Here the question was which of 11 crystals that contain beryllium reaches a density of 5.20 g/cm³, to within 0.10 g/cm³. The candidates were done one after another with PBE in the unnamed code.

The mean atomic mass of every candidate was known beforehand. Here it is:

| candidate | structure | mean atomic mass (u) |
|---|---|---|
| Be3Se | Cu3Au type | 27 |
| Be3Cd2O3 | P-62m | 37 |
| ZnBe3Te4 | P-4m2 | 75 |
| Be7S | P4/mmm | 12 |
| BeSe2 | P6_3/mmc | 56 |
| Zn2BeO3 | P6/mmm | 31 |
| Be4Se3 | F-43m | 39 |
| Be3AgS4 | Pm-3m | 33 |
| Be3Bi2 | P6/mmm | 89 |
| BeH8 | F-43m | 2 |
| Be3S5 | Cmmm | 23 |

For crystals that contain beryllium, earlier results suggest a trend: the mean atomic mass and the density tend to rise together, so those with a higher mean atomic mass mostly have a higher density. This guides which one to pick.

1. For the first run I took BeSe2, and the result is 4.80 g/cm³.
2. That is too low, so the next candidate should have a higher mean atomic mass: ZnBe3Te4, with a mean atomic mass of 75 u. It gives 5.15 g/cm³.

That is close enough to 5.20 g/cm³, so the search stops with this crystal.